**Finding a target band gap within crystals of space group P2_1/m**

Among 12 crystals of space group P2_1/m, we look for a band gap of 2.300 eV, allowing a tolerance of 0.300 eV. The band gap is computed with HSE06 in the unnamed plane-wave code, one candidate at a time. All structures used here were relaxed beforehand with r2SCAN. As a guide, the known values of the mean atomic mass are listed below for each candidate.

| candidate | mean atomic mass (u) |
|---|---|
| Y2Si2O7 | 31.5 |
| CsPH2O4 | 28.7 |
| Sc2Si2O7 | 23.5 |
| YAl2N3 | 30.8 |
| Lu2Si2O7 | 47.1 |
| YP5 | 40.6 |
| In3BiS6 | 74.6 |
| AuSn | 157.8 |
| InBiS2 | 97.0 |
| La2Si2O7 | 40.5 |
| YGa2N3 | 45.1 |
| VWO4 | 49.8 |

For crystals of space group P2_1/m, earlier results indicate that the band gap is mostly smaller when the mean atomic mass is higher. The search makes use of this.

1. For CsPH2O4, the first candidate, the band gap comes out as 7.084 eV.
2. Since the result is too high, the next candidate should have a higher mean atomic mass. We choose InBiS2, with 97.0 u, and obtain 0.000 eV.
3. The last two results define a straight line that reaches the target at a mean atomic mass of about 74.8 u. The nearest candidate still available is In3BiS6, with 74.6 u, and its result is 2.416 eV.

This value agrees with the target of 2.300 eV within the tolerance, so this crystal is the one looked for.